The aim was to find the biaxial strain in the (0001) plane for which the volume per atom of AlBN2 (P3m1) equals 7.874 Å³ to within 0.020 Å³. To this end, LDA calculations were run with SIESTA 5.4.2. Only the settings -3.6, -2.4, -1.2 and 0 % can be used for the runs.

The first run, at 0 %, gave 8.024 Å³. So far the result is too high. It is known that stretching a crystal usually gives it more volume. Accordingly, -1.2 % is chosen as the next setting, and 7.864 Å³ is obtained. The tolerance is met, and the search is concluded with two runs in total.